### Films that contain molybdenum: selection of a candidate by density of states near the Fermi level

Which of 13 films that contain molybdenum has a density of states near the Fermi level of 1.223 states/eV per atom, to within 0.030 states/eV per atom? To answer this, candidates are calculated one after another with PBE in Quantum ESPRESSO 7.5. For each candidate, the mean nearest-neighbour distance is available from earlier calculations. The values are as follows.

| candidate | crystal structure | film | mean nearest-neighbour distance (Å) |
|---|---|---|---|
| ZrMoN2(11-20) | P-6m2 | 7.5 Å | 2.11 |
| TiTa2Mo3(100) | – | 10 Å, Ti at the surface | 2.69 |
| HfMoSi(001) | Pnma | 8.2 Å | 2.58 |
| RuMo(11-20) | WC type | 6.9 Å | 2.60 |
| Ta2WMo2(100) | C2/m | 6.5 Å | 2.64 |
| WMoSi4(010) | Pmmn | 11.8 Å | 2.56 |
| TiMoSi2(100) | Pmn2_1 | 4.0 Å | 2.51 |
| Mo3Si4Ge2(001) | C2/m | 6.2 Å | 2.58 |
| TiMoSi4(110) | F222 | 8.2 Å | 2.49 |
| WMo3N2(010) | Imm2 | 6.4 Å | 2.08 |
| NbMo2(0001) | CdI2 type | 8.4 Å | 2.61 |
| HfMo(010) | Cmmm | 7.4 Å | 2.76 |
| W3Mo2(100) | C2/m | 19.5 Å | 2.68 |

Earlier results for films that contain molybdenum show that those with a larger mean nearest-neighbour distance mostly have a higher density of states near the Fermi level. This guides the choice of candidates. Starting with NbMo2(0001), one obtains a density of states near the Fermi level of 0.984 states/eV per atom. The value is below the target. A larger mean nearest-neighbour distance is therefore sought, and HfMo(010) (2.76 Å) is calculated next, giving 1.305 states/eV per atom. A linear estimate from the last two results places the target near a mean nearest-neighbour distance of 2.72 Å. The nearest remaining candidate is TiTa2Mo3(100), with 2.69 Å, which yields 1.240 states/eV per atom. The search among the crystals is therefore complete, with this crystal meeting the target of 1.223 states/eV per atom.